Picking out one of the crystals of space group P31m that contain sulfur by its band gap

The question is which of 17 crystals of space group P31m that contain sulfur reaches a band gap of 3.148 eV, give or take 0.100 eV. Each candidate gets its own PBEsol calculation in VASP. From earlier calculations we already know the formation energy for every candidate. The table lists them.

```
candidate       formation energy (eV/atom)
Mg3SeS2                              -1.35
Mg3Zn6Cd3Se11S                       -0.76
Cd6TeS5                              -0.57
Zn6Se5S                              -0.68
Mg3TeS2                              -1.19
Zn6Te3SeS2                           -0.52
Mg3Zn3CdHg5S12                       -0.65
Mg6SeS5                              -1.39
Mg3Hg3SeS5                           -0.77
Cd3Hg3TeSe2S3                        -0.33
Zn3Si2GeC3S3                         -0.13
Zn6SeS5                              -0.78
Zn2Cd2TeSe2S                         -0.54
MgZn3Cd2S6                           -0.82
Cd6Te5S                              -0.41
Hg3Pb3TeSe2S3                        -0.18
Zn6TeS5                              -0.72
```

Earlier results for crystals of space group P31m that contain sulfur show that those with a higher formation energy mostly have a smaller band gap. We can use that to guide the choice.

The first candidate is Mg3TeS2, which gives 2.189 eV.

Since the result is below the target, we pick Mg6SeS5 with its lower formation energy of -1.39 eV/atom. That gives 3.142 eV.

So the search stops here: this crystal is the one, found after two runs.